Goal: a density of states near the Fermi level of 0.74 states/eV per atom, within 0.01 states/eV per atom, among 11 crystals of space group P3m1. Method revTPSS, program VASP 6.6.1, one crystal per run. Structures relaxed beforehand with rev-vdW-DF2.

Listed below: candidates and mean atomic mass (known beforehand).

| candidate | mean atomic mass (u) |
|---|---|
| InBSbN | 65 |
| InBAsN | 54 |
| GaGe2SbTe5 | 108 |
| TaWTe3S | 130 |
| Mn2PI | 67 |
| InBPN | 43 |
| AlBPN | 21 |
| AlBSbN | 43 |
| WPbTe2S2 | 118 |
| GaInGe2Te5 | 108 |
| ZnWPb2O5 | 83 |

The choice of candidates relies on earlier results for crystals of space group P3m1, in which a higher mean atomic mass has mostly come with a higher density of states near the Fermi level. Began with InBPN, which gives 0.35 states/eV per atom. To bring the result up, TaWTe3S is calculated next, with a higher mean atomic mass of 130 u. It gives 0.74 states/eV per atom. This is the crystal sought. Search closed.